Of 15 crystals that contain gadolinium, one is sought whose net spin moment per atom is 1.7 μB, within 0.1 μB. Runs use PBE in VASP, one candidate after another. The table lists the mean nearest-neighbour distance for each candidate, taken from earlier calculations.

| candidate | structure | mean nearest-neighbour distance (Å) |
|---|---|---|
| GdZn | CsCl type | 3.12 |
| Gd8Se3SO8 | P-3m1 | 2.45 |
| Gd3AlGe | Pm-3m | 2.95 |
| GdHf2Ge2 | I4/mmm | 2.77 |
| SrGdCu10 | P6/mmm | 2.60 |
| GdGaGe | P-6m2 | 2.71 |
| GdGa2InO6 | Cm | 1.97 |
| GdB2C2 | P4/mbm | 1.76 |
| GdScO3 | P3m1 | 2.18 |
| GdAlO3 | C2/m | 1.99 |
| Gd3InC | Pm-3m | 2.70 |
| GdGa2Ni | Cmmm | 2.58 |
| GdNiSb | half-Heusler | 2.78 |
| GdVO4 | I4_1/amd | 1.83 |
| LaGdCu2O4 | C2/m | 1.96 |

Earlier results suggest a rule for crystals that contain gadolinium. Those with a larger mean nearest-neighbour distance mostly show a larger net spin moment per atom, and the next candidate is picked accordingly.

Starting with GdNiSb, the result is 2.3 μB. Since the value is too high, GdGa2Ni is chosen for its smaller mean nearest-neighbour distance of 2.58 Å. Its result is 1.8 μB. This crystal is the one sought. The search is complete after two runs.